CaLaTi2O6 (Fm-3m) and the pressure needed for a target density

At which pressure does the density of CaLaTi2O6 (Fm-3m) reach 5.15 g/cm³, within 0.01 g/cm³? Calculations with PBE in the unnamed code answer this. Only the settings 0, 1.5, 3, 4.5 and 6 GPa are available for calculation.

The search opens at 0 GPa with a result of 5.11 g/cm³.

The value so far is too low. Since pressure raises the density, the next run moves to 1.5 GPa, which gives 5.15 g/cm³. That is within the tolerance, so the search stops here.